# Search over share of Si replaced by Pb for a target lattice parameter c in LaZn3Si2 (P6/mmm)

Goal: find the share of Si replaced by Pb at which LaZn3Si2 (P6/mmm) has a lattice parameter c of 4.604 Å within 0.020 Å, using PET-OMat-S calculations in UPET 0.3.1. At settings other than 0, 25, 50, 75 and 100 %, no runs can be done.

First run: 100 %, giving 4.917 Å. With the first run at a limit of the range and its value too high, the remaining choices all lie on one side. The run at 75 % yields 4.647 Å. Right direction, but short of the target. Going on to 25 % gives 4.276 Å. Between 25 % and 75 % the target is crossed. A run at 50 %, in between, gives 4.597 Å. This falls within the tolerance, so the search for 4.604 Å ends with four runs. By interpolation, the setting for exactly 4.604 Å is roughly 53.5 %.